For CoCu4IrWMo (Amm2), the biaxial strain in the (001) plane is varied until the strain normal to the plane lies within 0.100 % of -0.672 %. The strain normal to the plane at each setting is calculated with PET-OMat-S in UPET 0.3.1. Runs are available only at -1, -0.5, +0.5 and +1 %.

We begin at -1 % and obtain 1.294 %.

The last result is too high. Given that a crystal that is stretched in a plane usually gets thinner across it, the search continues with +0.5 %. The result there is -0.609 %. This meets the target of -0.672 % within the allowed deviation. No further runs are needed.